## Searching crystals that contain germanium for a target elastic constant C11

The aim here is to find, among 11 crystals that contain germanium, one with an elastic constant C11 of 86 GPa to within 8 GPa. Each candidate gets its own PET-OMat-S calculation in UPET, one after the other. Here is the volume per atom of every candidate, as found in earlier calculations.

```
candidate	volume per atom (Å³)
SrZnPdGe2 (I-4m2)	20.347
GeO2 (P3_221)	14.391
Co2NiPtSi2Ge2 (P4mm)	13.098
GeTe (rock salt)	27.013
MgCo6Si3Ge3 (P-6m2)	12.527
Sc2V2SiGe (P4mm)	16.917
Mg2GeSnO6 (R3)	10.719
CaRu2GeO6 (Fm-3m)	11.977
Ge2SnPb3C2 (P3m1)	25.273
Si9Ge (R3m)	20.700
InGe (zinc blende)	30.590
```

We lean on earlier results for crystals that contain germanium, in which a larger volume per atom mostly goes together with a lower elastic constant C11. Starting with GeO2, we get an elastic constant C11 of 61 GPa. That is too low, so we moved to a crystal with a smaller volume per atom: MgCo6Si3Ge3, at 12.527 Å³. It gives 268 GPa. The straight line through the last two results reaches the target at a volume per atom of about 14.166 Å³, so Co2NiPtSi2Ge2, with 13.098 Å³, is next. It comes out at 188 GPa. After three runs, we have not found the crystal we were looking for. The results and the search rule point to a volume per atom between 13.098 Å³ and 14.391 Å³, aiming at 86 GPa, yet no candidate left to try has a value there. Of everything computed, GeO2 came closest with 61 GPa.